For Mg2ZrTiS6 (R3), the strain along [11-20] under uniaxial stress giving a band gap of 1.036 eV, within 0.010 eV, was sought. The runs used PBE in GPAW. Runs were available for -3, -2, -1 and 0 %, and only for these.

Starting at −1 %, the calculation returned 1.015 eV.

The first value fell short of the target, and a second run at −2 % was needed to find the direction. It gave 0.954 eV.

Since the last change went in the wrong direction, the search turned to 0 %. The result was 1.067 eV.

For the target of 1.036 eV, the search stopped at the neighbouring settings −1 % and 0 %, whose results lay on opposite sides of it and outside the tolerance. Of these, −1 % came closer, with 1.015 eV. A straight-line estimate between the two gave about −0.6 %.

The following table records every run in the order it was made.

```json
[
  {"strain (%)": -1, "band gap (eV)": 1.015},
  {"strain (%)": -2, "band gap (eV)": 0.954},
  {"strain (%)": 0, "band gap (eV)": 1.067}
]
```